## The ionisation energy of films that contain aluminium and the search for a target value

Which of 12 films that contain aluminium has an ionisation energy of 5.38 eV, within 0.10 eV? To answer this, candidates are calculated one after another with LDA in SIESTA. Before these calculations, the structures were relaxed with a different method, PBE. Earlier calculations give the following values of band gap for the candidates.

```
candidate        crystal structure    film  band gap (eV)
AlGaO3(10-11)                  R-3   4.1 Å          2.417
GaAlSb2(010)                    Cm   4.4 Å          1.210
Al4GaSb5(11-20)                R3m   8.8 Å          0.769
Al5As2P3(11-20)                R3m   4.0 Å          2.126
Sc2AlN3(10-10)               P-3m1   8.1 Å          0.728
AlGaTlP3(010)                 Imm2   4.0 Å          1.350
Al2O3(0001)                   R-3c  10.9 Å          4.811
GaAlN2(11-20)                  R3m   6.3 Å          1.991
GaAlAs2(100)                 P-4m2  14.3 Å          0.830
Al5AsP4(100)                   I-4  13.2 Å          0.399
Sc3AlN4(11-20)                R-3m   7.8 Å          0.150
Li2AlGaO4(010)                C2/m   5.8 Å          3.092
```

Among films that contain aluminium, a larger band gap has mostly come with a higher ionisation energy in earlier results. The search used this to decide which candidate to try.

We start with GaAlN2(11-20), which gives an ionisation energy of 6.02 eV. Too high, so a crystal with a smaller band gap is tried: GaAlSb2(010), at 1.210 eV, which gives 5.06 eV. The last two results give a linear estimate of about 1.470 eV for the band gap. Among the candidates left, AlGaTlP3(010) is closest with 1.350 eV, and its result is 5.41 eV. The search stopped here, since this crystal gives the required value within the tolerance.